This part looks for a crystal among 11 zirconium vacancies whose defect formation energy is 1.9 eV, with a tolerance of 0.4 eV. Candidates are calculated one after the other with r2SCAN, using VASP 6.6.1.

The following table shows the outward shift of the neighbours of the candidates, which is known from earlier calculations.

| candidate | crystal structure | defect | mean outward shift of neighbours (Å) |
|---|---|---|---|
| ZrZn2 | cubic Laves | Zr vacancy, cell of 23 atoms | -0.02 |
| ZrSO | P4/nmm | Zr vacancy, cell of 23 atoms | 0.18 |
| Zr6AlSn | Pm-3 | Zr vacancy, cell of 31 atoms | -0.01 |
| Zr4Co7Ge6 | Im-3m | Zr vacancy, cell of 33 atoms | -0.07 |
| ZrTiN2 | P-6m2 | Zr vacancy, cell of 35 atoms | 0.08 |
| Zr3TiO8 | I-42m | Zr vacancy (8-fold site), cell of 23 atoms | 0.21 |
| ZrTa4C5 | R-3m | Zr vacancy, cell of 39 atoms | 0.06 |
| ZrTi3N4 | Pm-3m | Zr vacancy, cell of 31 atoms | -0.02 |
| ZrTa2C3 | I4/mmm | Zr vacancy, cell of 29 atoms | 0.03 |
| Zr2Ir | I4/mcm | Zr vacancy, cell of 23 atoms | 0.00 |
| ZrSi | Pnma | Zr vacancy, cell of 31 atoms | -0.06 |

Previous results for zirconium vacancies indicate that the defect formation energy is mostly higher where the outward shift of the neighbours is larger. This relation guided the search. For the first candidate, the Zr vacancy in ZrTa4C5, the calculated defect formation energy is 5.9 eV. The result lies above the target, so the Zr vacancy in ZrZn2 is tried next, as its outward shift of the neighbours is smaller (-0.02 Å). It gives 1.6 eV. This is within the tolerance of the target, so this crystal is the one that was looked for.